The question is this. Which of 12 point defects in crystals that contain sulfur has a change in volume per atom of 2.20 %, within 0.09 %? The change in volume per atom is calculated for one candidate at a time, with MACE-MPA-0 in MACE.

Earlier calculations give the distance to the site's neighbours for every candidate. The following table lists them.

```json
[
  {"candidate": "AlAgHg2S4", "crystal structure": "I-42m", "defect": "Pb-doped, cell of 40 atoms", "mean distance to neighbours (Å)": 2.89},
  {"candidate": "CdSO4", "crystal structure": "Pmn2_1", "defect": "H-doped, cell of 24 atoms", "mean distance to neighbours (Å)": 1.40},
  {"candidate": "Cu2ZnSnS4", "crystal structure": "I-42m", "defect": "Zr-doped, cell of 32 atoms", "mean distance to neighbours (Å)": 2.45},
  {"candidate": "Pd2Te2SeS", "crystal structure": "Pm", "defect": "Cl-doped, cell of 24 atoms", "mean distance to neighbours (Å)": 2.66},
  {"candidate": "HfSn3S8", "crystal structure": "R-3m", "defect": "6.25% Cl", "mean distance to neighbours (Å)": 2.78},
  {"candidate": "Hf2SN2", "crystal structure": "P6_3/mmc", "defect": "C-doped, cell of 30 atoms", "mean distance to neighbours (Å)": 2.13},
  {"candidate": "Cu2GeS3", "crystal structure": "Imm2", "defect": "Br-doped, cell of 30 atoms", "mean distance to neighbours (Å)": 2.76},
  {"candidate": "NbTl3S4", "crystal structure": "I-43m", "defect": "8.33% Hg", "mean distance to neighbours (Å)": 3.40},
  {"candidate": "Ga2Se2S", "crystal structure": "Imm2", "defect": "As-doped, cell of 45 atoms", "mean distance to neighbours (Å)": 2.45},
  {"candidate": "MgSc2S4", "crystal structure": "spinel", "defect": "Y-doped, cell of 28 atoms", "mean distance to neighbours (Å)": 2.72},
  {"candidate": "ZnAg2SiS4", "crystal structure": "Pc", "defect": "O-doped, cell of 32 atoms", "mean distance to neighbours (Å)": 2.43},
  {"candidate": "Be5SO4", "crystal structure": "R3m", "defect": "As-doped, cell of 40 atoms", "mean distance to neighbours (Å)": 2.20}
]
```

We draw on earlier results for point defects in crystals that contain sulfur. In these, a larger distance to the site's neighbours usually comes with a larger change in volume per atom. The search is guided accordingly.

The starting candidate is C-doped Hf2SN2. The value obtained is -0.04 %. The value is too low. A larger distance to the site's neighbours is called for, so HfSn3S8 with 6.25% Cl comes next (2.78 Å). The result is 2.23 %. The target is reached with HfSn3S8 with 6.25% Cl, at 2.23 %. In total, two runs were needed.